The search covers 8 crystals that contain gallium and seeks a mean nearest-neighbour distance of 2.52 Å, within 0.03 Å, using MACE-MPA-0 in MACE for one candidate after another.

The table below gives the known mean atomic mass for all candidates.

\begin{tabular}{lrr}
\hline
candidate & structure & mean atomic mass (u) \\
\hline
Ga2InSb2As & P3m1 & 95.5 \\
Lu4ScAl2GaO12 & R3 & 53.0 \\
GaAlN2 & Pmn2\_1 & 31.2 \\
GaIn3BiAs3 & Amm2 & 106.0 \\
Hf2Ga3Au3 & Amm2 & 144.6 \\
Ga8As4P3N & R3m & 60.3 \\
GaAuTeSe & P4/mmm & 118.3 \\
GaAlN2 & Pmmn & 31.2 \\
\hline
\end{tabular}

Among crystals that contain gallium, a higher mean atomic mass mostly goes with a larger mean nearest-neighbour distance, according to earlier results. The search uses this to choose candidates. The first candidate is Lu4ScAl2GaO12. Its mean nearest-neighbour distance is 2.01 Å. Since the value lies below the target, the search picks GaIn3BiAs3, whose mean atomic mass of 106.0 u is higher. It gives 2.68 Å. A straight line through the last two results puts the target at a mean atomic mass of about 93.3 u. Among the remaining candidates, Ga2InSb2As comes nearest (95.5 u) and gives 2.66 Å. Since the value lies above the target, the search picks Ga8As4P3N, whose mean atomic mass of 60.3 u is lower. It gives 2.29 Å. The search ends without a match. The results so far and the rule that guides the search place the wanted crystal at a mean atomic mass between 60.3 u and 95.5 u, but no untried candidate falls in that range. The closest result belongs to Ga2InSb2As, at 2.66 Å.